Calculations with MACE-MPA-0 in MACE were run on one candidate at a time to find which of 12 crystals of space group I4mm that contain arsenic had an elastic constant C44 of 21.76 GPa, within 0.90 GPa.

Values of mean nearest-neighbour distance for each candidate, taken from earlier calculations, were as follows.

| candidate | mean nearest-neighbour distance (Å) |
|---|---|
| Ca4BiAs | 3.137 |
| CaRu2AsP | 2.521 |
| Ca4SnAs | 3.128 |
| KFe2BiAs | 2.624 |
| Ca4SbAs | 3.114 |
| CeGaNi2As | 2.532 |
| BaNi2AsP | 2.489 |
| Ca4BiAsO | 2.627 |
| HfGaNi2As | 2.452 |
| ScGaInAs3 | 2.670 |
| EuGaRu2As | 2.610 |
| SrPd2AsP | 2.633 |

In earlier results for crystals of space group I4mm that contain arsenic, a lower elastic constant C44 was mostly found where the mean nearest-neighbour distance was larger. This trend guided the search. For the first candidate, Ca4BiAsO, the calculated elastic constant C44 was 28.85 GPa. The value was too high. The search moved to a larger mean nearest-neighbour distance with ScGaInAs3 (2.670 Å), which gave 22.55 GPa. This crystal was accepted as the one sought, which ended the search.